Which of these 11 films with (110) faces that contain sulfur has an ionisation energy of 5.85 eV, within 0.06 eV? The ionisation energy is calculated with PBE in GPAW 26.7.0, one candidate at a time. Here are the candidates together with their band gap, as found in earlier calculations.

\begin{tabular}{lrrr}
\hline
candidate & crystal structure & film & band gap (eV) \\
\hline
CuBS2(110) & I-42d & 3.6 Å & 2.10 \\
SiS2(110) & I-42d & 12.0 Å & 2.46 \\
InAgS2(110) & I-42d & 8.4 Å & 1.18 \\
PbS(110) & rock salt & 4.3 Å & 1.76 \\
CdHgS2(110) & Pmn2\_1 & 14.6 Å & 0.83 \\
HfSnS4(110) & Imma & 5.2 Å & 1.14 \\
Pb5TeS4(110) & C2/m & 8.2 Å & 1.13 \\
Zn2TeS(110) & – & 9 Å, S at the surface & 1.09 \\
PbSnS2(110) & Pmc2\_1 & 11.9 Å & 0.87 \\
SnS(110) & Pnma & 3.8 Å & 1.03 \\
AgPS3(110) & C2/m & 11.3 Å & 1.50 \\
\hline
\end{tabular}

For films with (110) faces that contain sulfur, earlier results point to a simple pattern: the band gap and the ionisation energy tend to rise together. A larger band gap mostly means a higher ionisation energy, and the choice follows from that.

The first candidate is PbS(110), and its ionisation energy comes out as 4.83 eV.

Too low. Moving to a larger band gap, the next choice is SiS2(110) (2.46 eV), which yields 6.77 eV.

Drawing a straight line through the two latest results, the target should lie near a band gap of 2.13 eV. The closest remaining candidate is CuBS2(110) (2.10 eV), which yields 5.84 eV.

This is the crystal that was being looked for, so the search ends here.